To find out at which pressure the volume per atom of GaN (wurtzite) equals 11.44 Å³ to within 0.03 Å³, a series of PBE calculations was run in VASP. Only the settings 0, 2.5, 5, 7.5 and 10 GPa were available for the runs.

Starting at 10 GPa, the calculation returns 11.17 Å³.

It is known that pressure lowers the volume per atom. As the current value was too low, this pointed towards 7.5 GPa, and that run returned 11.30 Å³.

The last two runs give a straight line that meets the target at roughly 4.8 GPa, and the run at the closest available setting, 5 GPa, gives 11.44 Å³.

That is within the tolerance, so this run concluded the search.